Matching a wanted minimum direct gap within crystals that contain aluminium

Out of 8 crystals that contain aluminium, we want the one with a minimum direct gap of 4.244 eV, within 0.200 eV. Candidates are calculated in turn with HSE06@PBE, using GPAW. Before these calculations, the structures had been relaxed with PBE.

This table gives the known mean atomic mass for every candidate.

| candidate | structure | mean atomic mass (u) |
|---|---|---|
| SrAl2SnO6 | P-3m1 | 36 |
| AlPO4 | I-4 | 20 |
| AlGa3Se6 | Cm | 71 |
| AlGaWO6 | P-42_1m | 42 |
| AlF3 | R-3c | 21 |
| Al2InAs3 | P3m1 | 66 |
| AlPO4 | P2_1 | 20 |
| Al2S3 | P6_1 | 30 |

We can use what is known for crystals that contain aluminium. In earlier results, those with a higher mean atomic mass mostly had a smaller minimum direct gap, so that is how we pick. First up is AlF3, which gives 9.887 eV. Too high. We move to a higher mean atomic mass and take AlGa3Se6, with 71 u, which gives 1.270 eV. That is too low, so the next pick has a lower mean atomic mass: AlGaWO6, at 42 u. It gives 3.231 eV. A straight line through the last two results puts the target at a mean atomic mass of about 27 u. The nearest remaining candidate is Al2S3, at 30 u, and it gives 4.298 eV. That is close enough to 4.244 eV. This crystal is the answer, and the search took four runs.